The strain along a shortest lattice vector under uniaxial stress required for a chosen band gap in In6TeS5 (single layer)

We want the strain along a shortest lattice vector under uniaxial stress at which In6TeS5 (single layer) has a band gap of 1.725 eV, to within 0.009 eV. The runs use PBEsol in PySCF 2.15.1. The available settings are -1.5, -0.75, 0, +0.75 and +1.5 %. There are no runs at any other setting.

First run, at 0 %: 1.833 eV. That is too high, and one run does not tell us which way to go. So a second run at +0.75 %: it gives 1.782 eV. A straight line through the last two runs reaches the target at about +1.59 %. The nearest available setting is +1.5 %, which gives 1.726 eV. Inside the tolerance. The search finishes after three runs.